At which biaxial strain in the (0001) plane does the band gap of TlBiSe2 (R-3m) come to 0.35 eV, within 0.01 eV? We determine this with r2SCAN+rVV10 in VASP 6.6.1. The available settings are -1, 0, +1 and +2 %, and no others.

The first run, at +1 %, gives 0.30 eV.

To find the direction from a value that is too low, we add a run at +2 %, which yields 0.25 eV.

Drawing a straight line through the last two results, we expect the target at about 0.0 %. The nearest setting, 0 %, yields 0.35 eV.

This is close enough to the target of 0.35 eV, which ends the search after three runs.